Search over biaxial strain in the (100) plane for a target volume per atom in Co3Ni2Si10 (Immm)

The question was at which biaxial strain in the (100) plane the volume per atom of Co3Ni2Si10 (Immm) reaches 12.47 Å³, within 0.02 Å³. We answered it with PBE calculations in VASP. Only the settings -3, -2, -1 and 0 % were available for the runs.

We started at 0 %, which gave 12.95 Å³. Because stretching a crystal usually gives it more volume and the last result was too high, the next setting followed directly: -1 %. Its run gave 12.79 Å³. Following a straight line through the last two points, the target should be reached near -3.0 %. We used -3 %, the nearest available setting, and obtained 12.47 Å³. That result met the target of 12.47 Å³, and no further runs were made.